A target density among crystals of space group Pmm2 that contain chlorine

The task is to find which of 13 crystals of space group Pmm2 that contain chlorine has a density of 5.986 g/cm³, within 0.100 g/cm³. The density is calculated for one candidate at a time, with PBE+D3(BJ) in VASP 6.6.1.

The mean atomic mass is already known for every candidate and is listed below:

```
candidate   mean atomic mass (u)
CaTiCl2O2                   31.8
TiHgCl2O2                   58.6
NaAuICl                     95.6
AgAuICl                    116.8
GaCuPCl                     49.9
SiGeAs2Cl2                  53.6
Zr2BrN2Cl                   54.3
Ti2BrN2Cl                   39.9
HfTiN2Cl2                   54.2
LiAuICl                     91.6
TiZnCl2O2                   36.0
SiGeSb2Cl2                  69.2
ZrTiP2Cl2                   45.3
```

Earlier results for crystals of space group Pmm2 that contain chlorine show that those with a higher mean atomic mass mostly have a higher density, and we use this to guide the choice of the next candidate.

SiGeAs2Cl2 is calculated first, and its density is 3.492 g/cm³.

The value is too low. A higher mean atomic mass should help, so we take NaAuICl, whose mean atomic mass is 95.6 u, and obtain 5.981 g/cm³.

This is the crystal we were looking for, so the search ends here after two runs.